Searching point defects in crystals that contain selenium for a target change in volume per atom

Which of 11 point defects in crystals that contain selenium has a change in volume per atom of 2.77 %, within 0.10 %? The change in volume per atom is calculated with PBE+D3(BJ) in VASP 6.6.1, one candidate at a time.

Earlier calculations give the distance to the site's neighbours of each candidate:

| candidate | crystal structure | defect | mean distance to neighbours (Å) |
|---|---|---|---|
| W2SeS3 | Pmm2 | P-doped, cell of 24 atoms | 2.41 |
| ZrHfTe2Se2 | P2/m | 12.5% Sb | 2.90 |
| Mo4Se5S3 | P3m1 | Sb-doped, cell of 36 atoms | 2.73 |
| GaIn3TeSe3 | P3m1 | 16.7% As | 2.60 |
| Ga2In6Se5S3 | P3m1 | 5.56% Pb | 2.75 |
| WMoSe2S2 | Pm | 25% N | 2.00 |
| NbWSe3S | P3m1 | Ta-doped, cell of 24 atoms | 2.57 |
| Hf4Te5Se3 | P3m1 | 16.7% P | 2.56 |
| GaIn3Se2S2 | P3m1 | 12.5% I | 3.00 |
| Ga6In6TeSe9S2 | P31m | Sb-doped, cell of 24 atoms | 2.76 |
| In4TeSe2S | P3m1 | Al-doped, cell of 32 atoms | 2.52 |

Earlier results for point defects in crystals that contain selenium show that a larger distance to the site's neighbours mostly goes with a larger change in volume per atom. This guides the choice.

1. First calculated is WMoSe2S2 with 25% N: -1.26 %.
2. Since the result lies below the target, Sb-doped Mo4Se5S3 comes next, with a larger distance to the site's neighbours of 2.73 Å. Its value is 0.81 %.
3. The value falls short of the target, which points to a larger distance to the site's neighbours. ZrHfTe2Se2 with 12.5% Sb, with 2.90 Å, gives -1.18 %.
4. For ZrHfTe2Se2 with 12.5% Sb, the result moved away from the target. The distance to the site's neighbours is only a rough guide, and another candidate comes next. Since the result lies below the target, GaIn3Se2S2 with 12.5% I comes next, with a larger distance to the site's neighbours of 3.00 Å. Its value is 2.75 %.

This is the crystal the search was looking for.